Finding the pressure that gives Mg2ZnSnO4 (I4mm) a chosen lattice parameter a

Here the pressure serves as the setting to be tuned. The goal is a lattice parameter a of 3.059 Å for Mg2ZnSnO4 (I4mm), within 0.002 Å, as calculated with PBEsol in VASP 6.6.1. The calculations are available only at the following settings: 0, 2, 4 and 6 GPa.

The first run, at 0 GPa, gives 3.075 Å. The value obtained so far was too high. It is known that pressure usually shortens the lattice parameters. The next run therefore used 2 GPa, on the side this points to. It gave 3.058 Å.

This value is within the tolerance. The search ends after two runs. The setting for exactly 3.059 Å, interpolated between the runs, is about 1.88 GPa.